A crystal with a chosen volume per atom among crystals with the cubic perovskite structure

Finding which of the 14 crystals with the cubic perovskite structure has a volume per atom of 47.4 Å³, within 0.9 Å³, meant calculating the candidates one after the other, which I did with WC in SIESTA. The mean atomic mass was known beforehand for all candidates, and I have listed it in the table below.

| candidate | mean atomic mass (u) |
|---|---|
| ScAgO3 | 40 |
| BaZrO3 | 55 |
| CsSnCl3 | 72 |
| LaAlO3 | 43 |
| YCuO3 | 40 |
| CaHfO3 | 53 |
| PbTiO3 | 61 |
| KSnI3 | 108 |
| CaZrO3 | 36 |
| CsPbF3 | 79 |
| SnPbO3 | 75 |
| CsCaF3 | 46 |
| CaTiO3 | 27 |
| LiMgF3 | 18 |

For crystals with the cubic perovskite structure, earlier results show the mean atomic mass and volume per atom mostly rise together: where the mean atomic mass is higher, the volume per atom is mostly larger as well. That guided the choice. The search began with CsSnCl3, at 33.5 Å³. That is too low, so next I took a crystal with a higher mean atomic mass: KSnI3, whose mean atomic mass is 108 u. It gave 47.2 Å³. That makes this crystal the one being looked for, and the search stops here.